Search over pressure for a target lattice parameter a of TiRu (CsCl type)

At which pressure does the lattice parameter a of TiRu (CsCl type) reach 3.069 Å, within 0.002 Å? Calculations with PBE in Quantum ESPRESSO 7.5 are used to find it. Runs are possible at 0, 1.5, 3 and 4.5 GPa only.

At 3 GPa, the result is 3.066 Å. Pressure usually shortens the lattice parameters. With the value too low, 1.5 GPa is the next setting, and it yields 3.074 Å. No setting meets the tolerance. 1.5 GPa and 3 GPa are neighbours and bracket the target of 3.069 Å, but neither result is close enough. The closest is 3 GPa, with 3.066 Å. Linear interpolation between the two reaches 3.069 Å at about 2.4 GPa.